The aim is to find the biaxial strain in its plane at which AuBr (single layer) has an electron affinity of 2.500 eV, to within 0.006 eV. Calculations were performed with PBE0@PBE using GPAW. Structural relaxation was carried out separately, with PBE, before the properties were computed. Results exist for the settings -1, 0, +1 and +2 % only. Intermediate settings were not computed.

At -1 %, the initial calculation yields 2.615 eV. The search began at the end of the range of settings. That result exceeded the target, which leaves settings in only one direction. Accordingly, +1 % followed, with a result of 2.534 eV. On a straight line through the last two results, the target lies at approximately +1.8 %. At +2 %, the closest available setting, the value is 2.498 eV. As the result falls within the tolerance, the search is complete.

The following table gives all runs described above, in the order in which they were made.

\begin{tabular}{lr}
\hline
strain (\%) & electron affinity (eV) \\
\hline
-1 & 2.615 \\
1 & 2.534 \\
2 & 2.498 \\
\hline
\end{tabular}